### How to set the pressure so that Al3Pt2 (P-3m1) reaches a chosen density

The question is at which pressure the density of Al3Pt2 (P-3m1) reaches 9.639 g/cm³, within 0.050 g/cm³. I answered it with PBE calculations in VASP 6.6.1. The choice is limited to 0, 5, 10 and 20 GPa, so any answer has to be one of those.

The run at 10 GPa is the starting point, and it yields 10.172 g/cm³. At this point the result is too high. The physics helps here: pressure raises the density. So 5 GPa is the sensible next step, and it returns 9.904 g/cm³. Fitting a straight line to the last two runs suggests 0.1 GPa. The closest setting on offer is 0 GPa, and the result is 9.608 g/cm³. The result is within the tolerance around the target, which ends the search after three runs.

To keep things easy to follow, all runs are collected below in the order they were done.

```
pressure (GPa)  density (g/cm³)
10                       10.172
5                         9.904
0                         9.608
```